# Finding the biaxial strain in its plane that gives GaInSe2 (single layer) a chosen band gap

This section looks for the biaxial strain in its plane at which GaInSe2 (single layer) has a band gap of 1.58 eV. A deviation of 0.03 eV is allowed. The calculations use PBE+D3(BJ) in GPAW. Before these calculations, all structures were relaxed with PBEsol. Runs are possible only at the following settings: 0, +1, +2 and +3 %.

The first run, at 0 %, gives 1.77 eV.

A value above the target at the end of the range leaves only one direction open. The run with +1 % comes next and gives 1.60 eV. This result is within the tolerance of the target. The search ends here.